The question considered here is which shear strain between [0001] and [11-20] brings the minimum direct gap of ZnSiN2 (R-3m) to 2.609 eV, to within 0.030 eV. It is answered by calculations in VASP 6.6.1 with PBE. Structural relaxation had been carried out beforehand with r2SCAN, and the resulting structures were used without further change. Runs were possible at 0, +1.8, +3.6 and +5.4 % only, and the discussion below is confined to these settings.

A first run is made at 0 %, yielding 2.848 eV. An extreme setting was chosen for the first run, and the result exceeds the target. Consequently the search is confined to one side of the range. The next run, at +3.6 %, returns 2.397 eV.

A linear estimate based on the last two runs places the target near +1.9 %. The closest setting that can be used is +1.8 %, and there the result is 2.604 eV. This is sufficiently close to the target value of 2.609 eV, and the search ends here.

The table that follows records each run in turn, from the first to the last.

```
strain (%)  minimum direct gap (eV)
0                             2.848
3.6                           2.397
1.8                           2.604
```